## Locating the biaxial strain in the (111) plane at which SiSn (zinc blende) attains a given minimum direct gap

At which biaxial strain in the (111) plane does the minimum direct gap of SiSn (zinc blende) come to 1.22 eV, within 0.02 eV? This was determined from G0W0@r2SCAN calculations performed in VASP 6.6.1. The geometries were taken from earlier relaxations performed with r2SCAN. Runs are available at -0.75, 0, +0.75 and +1.5 % and at no other settings.

The first run was performed at -0.75 % and gave 1.45 eV.

An extreme setting was used for the first run, and its value exceeded the target. The remaining candidates therefore all lay to one side of it. Moving to 0 % gave 1.39 eV.

The last two results, joined by a straight line, point to about +2.12 %. A calculation at the nearest available setting, +1.5 %, gave 1.05 eV.

From a linear estimate through the last two runs, the target should be reached at roughly +0.75 %. At +0.75 %, the closest accessible setting, the value was 1.22 eV.

With this value inside the tolerance, the search was concluded.